**Finding the shear strain between [110] and [001] that sets the mean nearest-neighbour distance of BaTiO3 (cubic perovskite)**

Goal: find the shear strain between [110] and [001] that gives BaTiO3 (cubic perovskite) a mean nearest-neighbour distance of 2.171 Å, to within 0.001 Å. Each run is a PW91 calculation in SIESTA 5.4.2. The search is limited to 0, +1.8, +3.6 and +5.4 %. Runs at other settings are not possible.

First run: 0 %, giving 2.178 Å.

The first run used an end setting and gave a value that was too high. Only settings on one side remain. The next is +3.6 %, which gives 2.171 Å. The result meets the tolerance. We stop here.